# Which of the crystals of space group Pm-3n has the wanted lattice parameter a

Target: a lattice parameter a of 4.52 Å, give or take 0.03 Å. Candidates: 11 crystals of space group Pm-3n. Method: PET-OMAD-S in UPET, one crystal per run. The table lists the known mean atomic mass of each candidate.

```
candidate,mean atomic mass (u)
V3Sn,68
Ta3Pt,184
Cr3Ir,87
TaW3,183
Nb3Sb,100
PtW3,187
Cr3Ge,57
Nb3Ir,118
OsMo3,120
Mo3Ge,90
Ta3Sb,166
```

Earlier results for crystals of space group Pm-3n show that those with a higher mean atomic mass mostly have a larger lattice parameter a. That guides the choice here.

TaW3 first. Its lattice parameter a is 5.09 Å.

Too high. So next a crystal with a lower mean atomic mass: V3Sn, whose mean atomic mass is 68 u. It gives 4.90 Å.

The result is above the target, so we move to a lower mean atomic mass. Cr3Ge has 57 u and gives 4.53 Å.

That matches the target of 4.52 Å, so this crystal is the one, found after three runs.